Finding the biaxial strain in its plane that gives AlCl3 (single layer) the wanted maximum zone-centre phonon frequency without LO shift

Which biaxial strain in its plane gives AlCl3 (single layer) a maximum zone-centre phonon frequency without LO shift of 452.1 cm⁻¹, within 1.0 cm⁻¹? Calculations with PET-OMat-S in UPET 0.3.1 settle this. We can run the calculations only at 0, +1, +2 and +3 %.

Our first run uses 0 % and returns 469.2 cm⁻¹.
We begin at the edge of the range and get a value that is too high. This leaves one direction open, so we continue with +1 % and obtain 462.6 cm⁻¹.
The linear estimate from the last two runs points to about +2.6 %, so we run the nearest setting, +3 %, and get 449.6 cm⁻¹.
The target lies between the results at +1 % and +3 %, so we try +2 %, which lies between them. It gives 456.1 cm⁻¹.
No setting reaches 452.1 cm⁻¹ within the tolerance. The target lies between the results for +2 % and +3 %, but neither comes close enough. The closest is +3 %, with 449.6 cm⁻¹. A straight line between the two results reaches 452.1 cm⁻¹ at about +2.6 %.